The question: at which biaxial strain in the (001) plane does the Drude plasma energy of MoSi2 (I4/mmm) reach 2.557 eV, within 0.030 eV? We answer it with PBEsol calculations in the unnamed code. The available settings are -2.4, -1.2, 0, +1.2 and +2.4 %. No other values can be run.

First run: 0 %. Result: 2.409 eV. The result lies below the target. To see which way to move, we run at -1.2 %. The value there is 2.565 eV. That is close enough to 2.557 eV. We stop here. An exact value of 2.557 eV would need about -1.14 %, by interpolation between the runs.